The task is to pick out, from 12 crystals of space group Im-3, one that has a net spin moment per atom outside the frozen 4f shells of 1.121 μB within 0.040 μB. We calculate the net spin moment per atom outside the frozen 4f shells for a single candidate at a time with PBE+U, run in VASP.

For each candidate we also know the volume per atom from previous calculations. These values are collected in the following table.

| candidate | volume per atom (Å³) |
|---|---|
| SmMn4Cu3O12 | 10.30 |
| TbCo4Ni3O12 | 9.60 |
| PrMn4Fe3O12 | 10.69 |
| DyCo3Ni4O12 | 9.70 |
| PrFe4Co3O12 | 10.53 |
| NdMn4Cu3O12 | 10.37 |
| ErMn4Cu3O12 | 10.15 |
| DyMn4Co3O12 | 10.24 |
| TbMn4Co3O12 | 10.27 |
| DyZn3Cr4O12 | 10.24 |
| ErCr7O12 | 10.44 |
| TmAl4Ni3O12 | 9.18 |

Earlier work on crystals of space group Im-3 shows a trend that helps here, since a larger volume per atom tends to come with a larger net spin moment per atom outside the frozen 4f shells. Following this trend, we can pick the next candidate more sensibly. Our first choice is TbCo4Ni3O12. Its net spin moment per atom outside the frozen 4f shells turns out to be 0.550 μB. This is too low, so we next try a crystal with a larger volume per atom: DyMn4Co3O12, whose volume per atom is 10.24 Å³. It gives 1.100 μB. With this result we have found the crystal we were after, and no further calculations are needed. In total, the search for 1.121 μB took two runs.